**Selection of a crystal by volume per atom from crystals of three elements**

We sought, among 12 crystals of three elements, a crystal with a volume per atom of 10.4 Å³ to within 0.6 Å³. Candidates were calculated one after another with PBE using VASP 6.6.1. The known values of the mean atomic mass for the candidates are given in the following table.

```
candidate             mean atomic mass (u)
Ta2Se8I (I422)                      101.87
LaNi9Si2 (I4_1/amd)                  60.28
HfVSi (half-Heusler)                 85.84
Ho10Ga3Co (P6_3/mmc)                136.96
ZnFeCo2 (P4/mmm)                     59.77
Y2BiO2 (I4/mmm)                      83.76
Ti2GeO6 (C2)                         29.37
Ag2BrCl (R-3m)                       82.77
AlGaO3 (Cm)                          28.94
Hf3GeO8 (Amm2)                       61.34
AlBAs2 (R3m)                         46.91
Al5AsP4 (R3m)                        33.37
```

Earlier results establish a tendency within crystals of three elements: those with a higher mean atomic mass mostly have a larger volume per atom. The candidates were chosen with this in mind. We began with Hf3GeO8, for which the volume per atom is 12.0 Å³. The value lies above the target. The next candidate, AlBAs2, has a lower mean atomic mass of 46.91 u and gives 18.7 Å³. The value for AlBAs2 departs further from the target, against the expected trend, so the mean atomic mass evidently does not determine the outcome alone. To lower the result, we selected a crystal with a lower mean atomic mass: AlGaO3, at 28.94 u. Its calculation yields 10.3 Å³. This agrees with the target of 10.4 Å³ within the tolerance, so this crystal is the one sought, identified after three runs.